At what biaxial strain in the (0001) plane does the volume per atom of ZnS (P6_3mc) reach 19.99 Å³, within 0.05 Å³? Calculations with MACE-MPA-0 in MACE 0.3.16 are used to answer this. The available settings are limited to -1.6, -0.8, 0, +0.8 and +1.6 %.

At 0 %, the first run yields 20.22 Å³. It is known that stretching a crystal usually gives it more volume. With the value so far too high, the search moves to -1.6 %, which yields 19.77 Å³.

From a linear estimate through the last two points, the target lies at about -0.82 %. The run at the nearest available setting, -0.8 %, gives 19.99 Å³. This run is within the tolerance, and the search concludes after three runs.